**Searching crystals of three elements for a wanted transverse speed of sound**

Using vdW-DF3-opt2 in Quantum ESPRESSO, the transverse speed of sound was calculated for one candidate at a time, to find which of 12 crystals of three elements reaches 3.331 km/s, within 0.100 km/s. The table lists the mean nearest-neighbour distance of the candidates, as obtained in earlier calculations.

```
candidate	structure	mean nearest-neighbour distance (Å)
Zn3CdO4	Pm-3m	2.2178
ScAlO3	R3c	1.9191
TiPtGe	half-Heusler	2.5743
GaInS3	P6_3/mmc	2.4635
ZnCuO2	P4/mmm	2.1189
GaAgTe2	P-4m2	2.7030
Zr2CN	P4/mmm	2.3152
Ca3SnSe4	Pm-3m	2.9587
Y3MgO	Pm-3m	2.5984
Zn2BeS3	Imm2	2.1801
PtIrSi	half-Heusler	2.4477
GaAgSe2	P-4m2	2.5007
```

Earlier results for crystals of three elements show that those with a larger mean nearest-neighbour distance mostly have a lower transverse speed of sound. This guides the choice of the next candidate.

Starting with PtIrSi, the calculated transverse speed of sound is 2.424 km/s.

Below the target, so the search turns to a smaller mean nearest-neighbour distance. For Zn3CdO4, with a mean nearest-neighbour distance of 2.2178 Å, the result is 2.859 km/s.

A straight-line estimate through the last two results lands at a mean nearest-neighbour distance of about 1.9683 Å. Since ScAlO3, at 1.9191 Å, is closest among the rest, it was run next and gave 5.026 km/s.

A straight line through the last two results puts the target at a mean nearest-neighbour distance of about 2.1527 Å. Of the crystals left, Zn2BeS3 comes nearest (2.1801 Å), and it gives 3.368 km/s.

This crystal is the one we were looking for, so the search stops here.